Goal: the biaxial strain in the (100) plane where SrRuO3 (I4/mcm)'s maximum atomic spin moment comes to 1.17 μB, within 0.01 μB. Calculations are done with PBEsol in VASP 6.6.1. We can run the calculation at -1.2, 0, +1.2 and +2.4 % only.

At +2.4 %, the first run gives 1.21 μB. Run one used an end setting and came out too high. That leaves settings on one side only. Next is 0 %, which gives 1.09 μB.

The last two runs give a straight line. It reaches the target at about +1.6 %. We run at +1.2 %, the nearest setting, and get 1.15 μB. No setting meets the target. The settings +1.2 % and +2.4 % are neighbours, and 1.17 μB lies between their results. Neither is close enough. The nearest is +1.2 %, which gives 1.15 μB. Linear interpolation puts the target at about +1.6 %.